Runs with r2SCAN in VASP are used to determine the biaxial strain in the (111) plane at which CdTe (zinc blende) has a mean nearest-neighbour distance of 2.827 Å, within 0.002 Å. The settings open to calculation are limited to -2, -1, 0, +1 and +2 %.

Starting at 0 %, the result is 2.840 Å. At this stage the result is too high. It is known that stretching a crystal usually moves its atoms apart, so the search moved to -1 %, which gave 2.827 Å. As this is within the tolerance around the target, the search ends.